### Matching a volume per atom within crystals of the WC type

We search 11 crystals of the WC type for a volume per atom of 6.0 Å³ within 0.3 Å³, running rev-vdW-DF2 in VASP 6.6.1 for one candidate after another. The mean atomic mass is available for each candidate beforehand:

```
candidate	mean atomic mass (u)
CoRh	80.92
GeC	42.32
TaP	105.96
MoP	63.46
SnC	65.36
TaN	97.48
BeAl	18.00
BN	12.41
CrN	33.00
IrRu	146.64
SiC	20.05
```

Previous results for crystals of the WC type show mean atomic mass and volume per atom rising together in most cases, with a higher mean atomic mass usually paired with a larger volume per atom. This guides the selection.

First, MoP is calculated, giving a volume per atom of 14.4 Å³. Since the value is too high, we choose BN, whose mean atomic mass is lower at 12.41 u. The result is 5.9 Å³. This crystal meets the target of 6.0 Å³ within tolerance, so the search stops.